Among 8 crystals of space group I4_1/amd, the search looks for an effective electron mass of 0.189 mₑ, allowing 0.030 mₑ. Each candidate is calculated separately with PBEsol in the unnamed code.

The table lists the band gap of every candidate, taken from earlier calculations.

```
candidate	band gap (eV)
SrAg2O2	1.51
LuAgS2	0.61
NaBiS2	0.77
HfSiS4	1.57
CaAg2O2	1.39
TaGaO4	3.74
HfCdN2	0.60
BaAg2O2	1.88
```

The search is guided by earlier results for crystals of space group I4_1/amd, in which a larger band gap mostly came with a larger effective electron mass. For CaAg2O2, the first candidate, the effective electron mass is 0.978 mₑ. Since the value is above the target, the search moves to a smaller band gap. LuAgS2, at 0.61 eV, yields 0.251 mₑ. The result exceeds the target. Next comes HfCdN2, whose band gap is smaller at 0.60 eV. Result: 0.207 mₑ. The crystal meets the criterion, so no further candidate is needed. Total: three runs.